This entry searches 12 crystals that contain cadmium for a transverse speed of sound of 2.11 km/s, allowing a deviation of 0.03 km/s. Each candidate is calculated separately with PBE in the unnamed plane-wave code.

For each of the candidates, the mean nearest-neighbour distance is already known from previous calculations and is shown below.

| candidate | mean nearest-neighbour distance (Å) |
|---|---|
| Zn3CdSeS3 (Amm2) | 2.41 |
| CdTe (P3_221) | 2.89 |
| Zn3CdSeS3 (Cm) | 2.39 |
| ZnCd3Se4 (P-43m) | 2.57 |
| Be3CdO4 (I-42m) | 1.75 |
| CdTe (zinc blende) | 2.87 |
| MgZnCd2O4 (Amm2) | 2.04 |
| MgCd2O3 (P3m1) | 2.10 |
| MgZn3Cd2O6 (C2) | 2.03 |
| MgZnCd2S4 (Amm2) | 2.44 |
| MnCdTe2 (I-42d) | 2.77 |
| Cd6Te3Se2S (Cm) | 2.69 |

For crystals that contain cadmium, previous results indicate that the transverse speed of sound is mostly lower where the mean nearest-neighbour distance is larger. The choice of the next candidate is based on this trend.

Starting with CdTe (zinc blende), one obtains a transverse speed of sound of 1.56 km/s. A smaller mean nearest-neighbour distance is called for, as the last value was too low. For ZnCd3Se4, with a mean nearest-neighbour distance of 2.57 Å, the calculation gives 1.81 km/s. A straight line through the preceding two results points to a mean nearest-neighbour distance of about 2.21 Å. The candidate nearest this value is MgCd2O3 (2.10 Å), for which 2.11 km/s is obtained. The search thus ends with this crystal, whose value matches the target of 2.11 km/s within the tolerance.